**Picking one of the crystals of four elements by its bulk modulus**

We want to find, among 11 crystals of four elements, one whose bulk modulus is 192.03 GPa to within 9.00 GPa. Each candidate is calculated in turn with MACE-MPA-0 in MACE. We start from the volume per atom of each candidate, which earlier calculations provide, as shown in the following table.

```
candidate,structure,volume per atom (Å³)
GaIn4As4P,I-4m2,27.899
Al3Ga2Sb4As,R3m,28.497
LiGdSO,P4/nmm,16.391
TiMoCN,P3m1,10.166
ZnCoRuGe,F-43m,12.974
Mg3Si2GeN6,P31m,11.528
Mg2AgBiO4,Pmc2_1,14.049
Ga8Sb3As3P2,P3m1,25.260
NbFeCoSi,F-43m,12.148
GaBAsN,P3m1,13.237
BaCaHf2O6,P4mm,14.527
```

For crystals of four elements, earlier results suggest that the volume per atom and the bulk modulus mostly move in opposite directions, so those with a larger volume per atom tend to have a lower bulk modulus. This guides the choice. For GaBAsN, the first candidate, the calculation yields 94.12 GPa. Because the result is too low, we choose TiMoCN next, whose volume per atom of 10.166 Å³ is smaller. Its value is 317.44 GPa. A linear estimate based on the last two results points to a volume per atom of about 11.891 Å³. Among the candidates still open, NbFeCoSi (12.148 Å³) is nearest, giving 286.54 GPa. The target lies below this value. The next crystal should have a larger volume per atom, and ZnCoRuGe, at 12.974 Å³, is chosen. Its result is 190.20 GPa. With this result the search is complete, as this crystal is the one we set out to find.